The task is to find the shear strain between [001] and [100] at which the mean nearest-neighbour distance of YClO (P4/nmm) reaches 2.5106 Å, within 0.0010 Å. Each run is an r2SCAN calculation in the unnamed plane-wave code. Calculations can be performed at 0, +1.12, +2.25 and +3.38 % only.

The search starts at 0 %, where the result is 2.5179 Å. With the first run at an end of the range and its value too high, only one direction is left to explore. The workflow continues with +2.25 %: 2.5033 Å. The linear estimate from the last two runs is about +1.1 %. The run at +1.12 %, the closest available setting, gives 2.5106 Å. That lies within the tolerance, which ends the search.